Calculations with PBEsol in VASP 6.6.1 are used to find the biaxial strain in the (001) plane at which the mean nearest-neighbour distance of ZnSnP2 (I-42d) comes to 2.4134 Å, to within 0.0020 Å. Calculations are available only at -1, 0, +1 and +2 %.

At 0 %, the starting point, the calculation gives 2.4011 Å. The value obtained so far is too low. Since stretching a crystal usually moves its atoms apart, the next setting is +1 %, which gives 2.4100 Å. The result approached the target without reaching it, so the search continues in the same direction. At +2 % the value is 2.4190 Å. The target of 2.4134 Å lies between the results for +1 % and +2 %, which are neighbouring settings, but neither result is within the tolerance. The closer of the two is +1 %, with 2.4100 Å. Linear interpolation between the two results reaches the target at about +1.4 %.